### Search over share of Cs replaced by K for a prescribed density of CsF (rock salt)

Target: density of CsF (rock salt) equal to 3.7 g/cm³, tolerance 0.1 g/cm³. Variable: share of Cs replaced by K. Method: r2SCAN. Program: the unnamed code. Runs are available only at the following settings: 0, 25, 50, 75 and 100 %.

At 0 %, the calculated value is 4.6 g/cm³. First run: boundary setting, value too high. Consequently only one direction is open. The next run, with 25 %, returns 4.2 g/cm³. A straight line through the two most recent results crosses the target at approximately 56 %. Calculated at 50 %: 3.7 g/cm³. At 50 %, with 3.7 g/cm³, the condition is fulfilled, and the search ends after three runs.

Runs, in chronological order:

| share replaced (%) | density (g/cm³) |
|---|---|
| 0 | 4.6 |
| 25 | 4.2 |
| 50 | 3.7 |